Using PBEsol in VASP 6.6.1, I calculate the longitudinal speed of sound of one candidate at a time, looking among 13 crystals that contain tellurium for a value of 3.42 km/s within 0.05 km/s. Earlier calculations give the volume per atom of each candidate:

| candidate | volume per atom (Å³) |
|---|---|
| ZnCoTe2 (P-3m1) | 19.57 |
| ZnTeO4 (P2/c) | 11.22 |
| Be4CdTe5 (I-4m2) | 24.25 |
| Zn4TeSe2S (I-42m) | 22.82 |
| Mg3HgTe2S2 (P3m1) | 27.97 |
| MgZn2CdTe4 (Cm) | 30.83 |
| Sn3PbTe4 (Pm-3m) | 31.61 |
| Zn5TeSeS3 (R3m) | 21.51 |
| Mg3Te2Se (P3m1) | 30.85 |
| Pb3Te2Se (P-3m1) | 31.67 |
| Be3CdTe4 (Cm) | 24.94 |
| ZnNiAs2Te2 (Pmn2_1) | 24.44 |
| Li2Al3AgTe6 (P31m) | 26.11 |

Guide for the choice: in earlier results for crystals that contain tellurium, crystals with a larger volume per atom have mostly had a lower longitudinal speed of sound.

I start with Zn5TeSeS3, which gives 4.72 km/s. The result is above the target. Next is Pb3Te2Se, whose volume per atom is larger at 31.67 Å³. It gives 3.19 km/s. A straight line through the last two results puts the target at a volume per atom of about 30.14 Å³. Of those left, MgZn2CdTe4 comes nearest (30.83 Å³), and it gives 3.57 km/s. Too high. I pick Sn3PbTe4, with a larger volume per atom of 31.61 Å³, and get 3.52 km/s. Search ended without a match. The results and the guiding rule point to a volume per atom between 31.61 Å³ and 31.67 Å³, but none of the remaining candidates falls in that interval. Closest result: Sn3PbTe4, with 3.52 km/s.